Here the question is at which biaxial strain in the (001) plane the strain normal to the plane of Si5C3 (P-43m) comes to 3.0 % (within 0.3 %). Calculations with Tersoff in LAMMPS 22 Jul 2025 provide the answer. Runs are available at -3, -1.5, +1.5 and +3 % and at no other settings.

Our first calculation was done at +3 %. It yields −2.8 %. The value so far is too low. Since a crystal that is stretched in a plane usually gets thinner across it, the next run moved to +1.5 %, which gave −1.4 %. The linear estimate based on the last two runs is about −3.2 %. Running at −3 %, the nearest setting on offer, gives 3.0 %. This is within the tolerance of the target value, so the search ends here after three runs.